At which biaxial strain in the (001) plane does the band gap of CuAgS (Cmcm) come to 0.37 eV, within 0.01 eV? This is determined with PBE in VASP. No settings other than -1.5, 0, +1.5 and +3 % were considered in the runs.

At 0 %, the first run yields 0.25 eV. This is too low, and the direction of the required change is not known from one run, so a second run is made at +3 %. It gives 0.37 eV. This result lies within the tolerance, so no further runs are made.